## On the choice of biaxial strain in the (0001) plane that gives VMo3SeS7 (P3m1) a desired density

This section follows a search for the biaxial strain in the (0001) plane that gives VMo3SeS7 (P3m1) a density of 4.985 g/cm³, within 0.006 g/cm³, the density being calculated with rev-vdW-DF2 in VASP 6.6.1. Only the settings -1.5, -1, -0.5 and 0 % are open to calculation, which means that the value in question has to be located within this fixed set.

We begin at 0 %, where the calculation gives 4.946 g/cm³.

It is known that stretching a crystal usually lowers its density. With the current value too low, this fixes the side on which the search must continue, and the run with −1 % returned 5.024 g/cm³.

The last two runs, joined by a straight line, suggest that the target is reached at about −0.50 %. We therefore take −0.5 %, the nearest setting, and obtain 4.984 g/cm³.

This meets the target 4.985 g/cm³ within the tolerance, which concludes the search after three runs.